The biaxial strain in the (0001) plane at which MoSe2 (P6_3/mmc) reaches a target minimum direct gap

At which biaxial strain in the (0001) plane does the minimum direct gap of MoSe2 (P6_3/mmc) come to 1.52 eV? We accept results within 0.01 eV. The calculations use PBE+D3(BJ) in GPAW 26.7.0. Only the following settings are possible for the runs: -1.5, -0.75, 0, +0.75 and +1.5 %.

The first result, at +1.5 %, is 1.31 eV. The search started at one end of the range, and the result was too low. That leaves only the settings on one side. I chose 0 % for the next run. The result was 1.45 eV. We draw a straight line through the last two results. It meets the target at about -0.75 %. So we run at -0.75 %, the closest available setting, and get 1.52 eV. This is within the tolerance, and the search is finished.